We want to find the pressure at which Ba2TiSnO6 (P4/mmm) has a volume per atom of 13.41 Å³, within 0.02 Å³. The runs are done with MS2 in VASP 6.6.1. Keep in mind that calculations are available only at 0, 2, 4 and 6 GPa, so the answer has to be one of these settings.

A first run at 4 GPa gives 13.10 Å³. So far the result is too low. Recall that pressure lowers the volume per atom. Following that, we try 0 GPa next and obtain 13.40 Å³. The result lies within the tolerance, and we are done.